## A search over the share of In replaced by Ga for a target lattice parameter c of In3AsP2 (P4mm)

The target is a lattice parameter c of 8.0095 Å for In3AsP2 (P4mm), with a tolerance of 0.0200 Å. The setting to be varied is the share of In replaced by Ga. All runs use PET-OMAD-S in UPET. The choice of setting is limited. A run can be made at 0, 33.3, 66.7 and 100 % only.

The first setting is 66.7 %. It gives 8.1803 Å.

The value is above the target. The direction to move is not yet known, so we try 100 %. The result is 8.0038 Å. This lies within the tolerance of the target, so the search ends.